I want to find which of 8 crystals of two elements has an elastic constant C11 of 100.0 GPa, within 10.0 GPa. I calculate the elastic constant C11 for one candidate at a time with PBE in the unnamed code.

Here is the mean nearest-neighbour distance of each candidate, as known from earlier work:

| candidate | structure | mean nearest-neighbour distance (Å) |
|---|---|---|
| CaEu | WC type | 3.89 |
| HfN | rock salt | 2.27 |
| In4Ag | I4/mmm | 3.17 |
| BaO | rock salt | 2.79 |
| BaF2 | fluorite | 2.70 |
| Co2Si | antifluorite | 2.28 |
| Sn3Sb4 | P6_3/m | 2.91 |
| PbTe | rock salt | 3.28 |

Previous results for crystals of two elements link a larger mean nearest-neighbour distance with a lower elastic constant C11 in most cases, and I choose the next candidate with that in mind. Candidate 1 is CaEu. Result: 27.0 GPa. Below target. Next candidate: PbTe, mean nearest-neighbour distance 3.28 Å, which is smaller. It gives 104.5 GPa. Close enough to 100.0 GPa. This is the one.